### Screening crystals of space group P3m1 for a given band gap

The question was which of these 12 crystals of space group P3m1 reaches a band gap of 2.00 eV, give or take 0.10 eV. I worked through them one by one with HSE06@PBE in GPAW. The crystal structures I started from were relaxed with PBEsol. Here are the candidates with their mean atomic mass, which I had beforehand:

<table>
<tr><th>candidate</th><th>mean atomic mass (u)</th></tr>
<tr><td>MgCd5Se6</td><td>88</td></tr>
<tr><td>AlBPN</td><td>21</td></tr>
<tr><td>Mg3Sn3SeS5</td><td>56</td></tr>
<tr><td>MgZnHgTe3</td><td>112</td></tr>
<tr><td>CaInAs</td><td>77</td></tr>
<tr><td>RbAu3PI</td><td>139</td></tr>
<tr><td>YAlGa2N4</td><td>39</td></tr>
<tr><td>Ge2PbTe2Se</td><td>114</td></tr>
<tr><td>Si2PbC3</td><td>50</td></tr>
<tr><td>Mg3Zn2CdO6</td><td>34</td></tr>
<tr><td>Al3GaSb4</td><td>80</td></tr>
<tr><td>Si3CO8</td><td>19</td></tr>
</table>

From what we already know about crystals of space group P3m1, a smaller band gap usually comes with a higher mean atomic mass. That guided the next pick. I started with Al3GaSb4, whose band gap came out at 1.07 eV. That was too low. I tried Mg3Sn3SeS5 next, with a mean atomic mass of 56 u, which is lower, and found 0.38 eV. Mg3Sn3SeS5 went the wrong way, contrary to what I expected from its mean atomic mass. So mean atomic mass is only part of the picture, and I continued. As the last result was too low, the search moved to a lower mean atomic mass and took AlBPN (21 u), giving 2.06 eV. So this one fits, and I did not need to look further.